## Tuning the volume per atom of Y2GaInO6 (P-6m2) by biaxial strain in the (0001) plane

For Y2GaInO6 (P-6m2), which biaxial strain in the (0001) plane gives a volume per atom of 13.05 Å³ within 0.02 Å³? Calculations with PBEsol in VASP 6.6.1 decide. Restriction: the setting is limited to -2, -1, 0, +1 and +2 %.

First run, at 0 %: 13.18 Å³. The value so far is too high. Since stretching a crystal usually gives it more volume, the next setting is -1 %, on the side this indicates. It gives 13.06 Å³. This is close enough to the target, and the search ends here after two runs.